**Adjustment of biaxial strain in its plane for a prescribed band gap of Sb2Te2Se (single layer)**

For Sb2Te2Se (single layer), the biaxial strain in its plane is to be found at which the band gap equals 0.58 eV to within 0.01 eV. The question is answered by calculations with PBE, using CP2K 2026.2. No settings other than -0.5, 0, +0.5 and +1 % were considered in the calculations.

The first run, at 0 %, gives 0.66 eV.

The result lies above the target. To find the direction, a second run is performed at -0.5 %, which yields 0.69 eV.

By a linear estimate from the last two runs, the target lies at about +1.33 %. The run is made at the nearest available setting, +1 %, and gives 0.57 eV.

The deviation from the target is within the tolerance. The search was therefore closed.

The following table lists every run described above, in the order of execution.

| strain (%) | band gap (eV) |
|---|---|
| 0 | 0.66 |
| -0.5 | 0.69 |
| 1 | 0.57 |